### NbC (rock salt) and the pressure needed for a target density

We look for the pressure that brings the density of NbC (rock salt) to 8.051 g/cm³, within 0.007 g/cm³, using PBEsol calculations in CP2K 2026.2. We can compute the crystal only at 0, 2, 4 and 6 GPa.

The search opens at 0 GPa with a result of 7.906 g/cm³. So far the result is too low, and physics points the way: pressure raises the density. The search therefore tries 2 GPa and obtains 7.955 g/cm³. A straight line through the last two runs reaches the target at about 5.9 GPa. The nearest available setting is 6 GPa, and it gives 8.048 g/cm³. This one is within the tolerance, and the search finishes.

For reference, the table gathers all of these runs in the order they happened.

```
pressure (GPa),density (g/cm³)
0,7.906
2,7.955
6,8.048
```